Tuning the share of P replaced by Si to reach a chosen lattice parameter a for Ga3InP4 (P-43m)

For Ga3InP4 (P-43m), the question was which share of P replaced by Si would bring the lattice parameter a to 5.6194 Å, within 0.0020 Å. Runs with PBEsol in GPAW were made to settle it. The available settings were 0, 6.25, 12.5 and 25 %, and no calculations were made between or beyond them.

At 0 %, the first calculation gave 5.5808 Å. With the first run at the end of the available range and its result too low, every remaining candidate lay on one side. We took 6.25 % next and obtained 5.5894 Å. Drawing a straight line through the last two results, we estimated the target at about 28.1 %. We ran at 25 %, the nearest available setting, and obtained 5.6184 Å. This was within the tolerance of the target, and the search ended after three runs.